Which of 11 crystals that contain titanium has a density of 6.94 g/cm³, within 0.20 g/cm³? The candidates were calculated one at a time with PBEsol in the unnamed plane-wave code to answer this.

The candidates are listed below together with their mean atomic mass, known in advance.

```
candidate    structure  mean atomic mass (u)
Sr2CaTi3O9      P4/mmm                  33.5
ScHf3Ti4Si8         Pm                  62.3
Ca2TiMnO6       P4/mmm                  27.9
ZrTi2TaN4         C2/m                  53.0
Ti3Nb3Bi2          R32                 105.0
TiGa2           I4/mmm                  62.4
TiFeTe4           P2/m                 102.4
TiNbCo6          P-6m2                  61.8
TiTaMo2           Cmm2                 105.2
TiVGe2            Imm2                  61.0
Sr2TiMoO6       P4/mmm                  41.5
```

Since earlier results for crystals that contain titanium mostly pair a higher mean atomic mass with a higher density, candidates were chosen with this in mind. Starting with Sr2CaTi3O9, the calculation yields 4.79 g/cm³. The value is too low, which points to a crystal with a higher mean atomic mass, and TiGa2, whose mean atomic mass is 62.4 u, yields 6.57 g/cm³. To raise the value, the search moves to a higher mean atomic mass and takes TiFeTe4 (102.4 u), which gives 7.13 g/cm³. This crystal meets the target within the tolerance and ends the search.